# Setting the volume per atom of InAlN2 (P3m1) by varying the strain along [0001] under uniaxial stress

We search for the strain along [0001] under uniaxial stress at which the volume per atom of InAlN2 (P3m1) equals 12.912 Å³ within 0.020 Å³, using PBEsol in SIESTA. Runs can only be done at -4.5, -3, -1.5 and 0 %. Nothing in between is available.

We start at 0 % and obtain 13.036 Å³.
We know that stretching a crystal usually gives it more volume. With the value so far too high, the next setting to try is -1.5 %. It gives 12.944 Å³.
The value moved toward the target without reaching it. Going further, to -4.5 %, gives 12.788 Å³.
Since the results at -4.5 % and -1.5 % bracket the target, we try -3 %, which lies in between, and obtain 12.861 Å³.
The target lies between the results for -3 % and -1.5 %, two neighbouring settings, but neither result is within the tolerance. The closest is -1.5 %, with 12.944 Å³. A straight line between the two results reaches 12.912 Å³ at about -2.1 %.

Below, the runs discussed above are listed in the sequence in which they were performed.

\begin{tabular}{lr}
\hline
strain (\%) & volume per atom (Å³) \\
\hline
0 & 13.036 \\
-1.5 & 12.944 \\
-4.5 & 12.788 \\
-3 & 12.861 \\
\hline
\end{tabular}